# Ba2Ti2N3F3 (Cm): setting the volume per atom by changing the biaxial strain in the (010) plane

The target is a volume per atom of 14.523 Å³ for Ba2Ti2N3F3 (Cm), with a tolerance of 0.030 Å³. The biaxial strain in the (010) plane is varied, and each setting is calculated with PET-MAD-S 1.6 in UPET 0.3.1. Only the values 0, +0.8, +1.6 and +2.4 % can be sampled in the calculations.

A first run at 0 % yields 14.464 Å³. The value so far is too low. We know that stretching a crystal usually gives it more volume. The next run therefore used +0.8 %. It gave 14.623 Å³. The search stops here with no result within the tolerance. The neighbouring settings 0 % and +0.8 % bracket the target of 14.523 Å³. The closer one is 0 %, at 14.464 Å³. A linear estimate between them puts the target at about +0.30 %.